Let's find the pressure at which the maximum atomic spin moment of Ni2SeO (P4/mmm) hits 0.526 μB, within 0.030 μB. We use FLEUR MaX-R8.1 with WC for each run. We took the structures as relaxed with PBEsol and did not relax them again. The list of possible settings is short: 0, 2.5, 5 and 7.5 GPa. Nothing outside that list can be run.

We begin at 0 GPa, which gives 0.652 μB.

Since the first run sat at one end of the range and its value was already too high, there is only one direction left to go. So we move to 2.5 GPa, which gives 0.538 μB.

Close enough, so no further runs are needed.